The search concerns MgCdF4 (Cmmm) and asks which biaxial strain in the (010) plane brings its minimum direct gap to 6.72 eV, within 0.02 eV. The answer is obtained from HSE06 calculations in VASP. Prior to these calculations, the structures had been relaxed with PBEsol. Calculations are available only at -3, -1.5, 0, +1.5 and +3 %.

Starting at 0 %, the calculation gives 6.64 eV. The value is lower than the target. To establish which way to proceed, a second calculation is performed at +1.5 %, which yields 6.53 eV.

The last two results, joined by a straight line, point to about −1.1 %. The nearest available setting is used, at −1.5 %, and gives 6.73 eV. This is within the tolerance of the target, and the search ends here.